Search over number of layers for a chosen ionisation energy of GaSe (P-6m2)

The question is which number of layers brings the ionisation energy of GaSe (P-6m2) to 5.40 eV, within 0.03 eV. Each run uses LDA in SIESTA. The geometries come from an earlier relaxation with PBE+D3(BJ). Runs can be made at 1, 2, 3 and 4 layers and at no other settings.

A first calculation at 1 layer yields 5.93 eV. The first run used the extreme setting and gave a value that is too high, so only settings on one side remain. The next is 2 layers, which gives 5.52 eV. The step helped but fell short. A run further on, at 4 layers, yields 5.26 eV. The target lies between the results at 2 layers and 4 layers, so 3 layers is next. It gives 5.38 eV. That meets the target of 5.40 eV within tolerance. The search stops here, after four runs.

Run log, in the order the calculations were made:

\begin{tabular}{lr}
\hline
layers & ionisation energy (eV) \\
\hline
1 & 5.93 \\
2 & 5.52 \\
4 & 5.26 \\
3 & 5.38 \\
\hline
\end{tabular}